# Tuning the volume per atom of GaInSb2 (R3m) by biaxial strain in the (11-20) plane

This search looks for the biaxial strain in the (11-20) plane at which the volume per atom of GaInSb2 (R3m) hits 34.207 Å³ to within 0.090 Å³, using PET-OMat-S as implemented in UPET. Only -2, -1, 0, +1 and +2 % are available as settings for a run.

We start at 0 % and get 33.316 Å³.

The current result is too low. It helps to recall that stretching a crystal usually gives it more volume. Following that, we moved to +2 %, with a result of 34.245 Å³.

That is within the tolerance, so the search ends here.